**Determination of the biaxial strain in the (100) plane that yields a prescribed minimum direct gap in Ta3NbO10 (Pmm2)**

A sequence of runs with PBEsol in SIESTA 5.4.2 is carried out to identify the biaxial strain in the (100) plane at which the minimum direct gap of Ta3NbO10 (Pmm2) equals 2.39 eV within 0.01 eV. The settings considered here are restricted to -1, 0, +1 and +2 %.

At 0 %, a value of 2.33 eV is obtained.

As the value lies below the target and one run alone does not indicate the trend, +1 % is tried next, giving 2.39 eV. This lies within the tolerance, and the search was concluded after two runs.